The aim is to find which of 10 crystals of space group Imm2 that contain nitrogen has a bulk modulus of 154 GPa within 7 GPa. Calculations with PET-OMat-S in UPET treat the candidates one after the other. The table below gives the formation energy of every candidate from earlier calculations.

```
candidate	formation energy (eV/atom)
Ga7As2P3N2	-0.2352
B7As2P3N2	-0.1031
TaVN2	-1.2098
Bi3N5	1.2686
In5AsP3N	-0.0966
Al2GaIn2N5	-0.6124
In7As2P3N2	-0.0403
V4Mn4N	-0.2864
Al7As2P3N2	-0.5856
HfTiVN3	-1.5229
```

The choice of candidates follows a trend seen in earlier results for crystals of space group Imm2 that contain nitrogen. In these, a higher formation energy usually comes with a lower bulk modulus. For Al7As2P3N2, the first candidate, the calculation gives 94 GPa. A lower formation energy should raise the result, so we calculate TaVN2, with -1.2098 eV/atom, and find 335 GPa. A straight line through the last two results puts the target at a formation energy of about -0.7410 eV/atom. Of the remaining candidates, Al2GaIn2N5 comes closest (-0.6124 eV/atom) and gives 151 GPa. With this result inside the tolerance, the search identifies this crystal and concludes after three runs.